## Finding the share of Si replaced by Ge that gives Si5SnN8 (Pm) a wanted lattice parameter a

At which share of Si replaced by Ge does the lattice parameter a of Si5SnN8 (Pm) reach 7.926 Å, within 0.020 Å? We answer this with r2SCAN calculations in the unnamed plane-wave code. Only the settings 0, 40, 60, 80 and 100 % are available for runs.

We start at 40 % and get 7.869 Å. That is too low, and one run does not show which way to go, so we try 60 %. It gives 7.969 Å. No setting hits the target. The neighbours 40 % and 60 % give results on either side of 7.926 Å, but neither is within the tolerance. The closer one is 60 %, with 7.969 Å. A straight line between the two reaches 7.926 Å at about 51 %.